Among 11 crystals that contain germanium, one with a Debye temperature of 590.3 K, within 20.0 K, is sought. Candidates are calculated one at a time with PET-OMat-S+D3(BJ) in UPET 0.3.1.

Earlier calculations supply the mean nearest-neighbour distance for all candidates, which are listed here.

| candidate | structure | mean nearest-neighbour distance (Å) |
|---|---|---|
| Zr3Si6Ge3N16 | P1 | 1.774 |
| Hf5GeN8 | R-3m | 2.081 |
| MgGeAs2 | Pna2_1 | 2.472 |
| Si3Ge2SnN8 | Pm | 1.777 |
| Cd2Ge2AsP3 | C2 | 2.400 |
| MgCu2GeTe4 | I-42m | 2.591 |
| Mg2GeSnN4 | Pc | 1.967 |
| Cs3LiGe4 | Pnma | 3.000 |
| MgGeSbAs | I2_12_12_1 | 2.552 |
| HfPtGe | half-Heusler | 2.651 |
| Sr6GeO8 | Fm-3m | 2.284 |

The choice rests on earlier results for crystals that contain germanium, in which a larger mean nearest-neighbour distance mostly comes with a lower Debye temperature. HfPtGe comes first. Its Debye temperature is 268.9 K. That is too low, so a crystal with a smaller mean nearest-neighbour distance comes next: Mg2GeSnN4, with 1.967 Å. It gives 536.8 K. By a straight line through the last two results, the target lies at a mean nearest-neighbour distance of roughly 1.830 Å. Next is Si3Ge2SnN8 (1.777 Å), with a result of 598.0 K. This crystal is the one that was looked for, so the search ends here.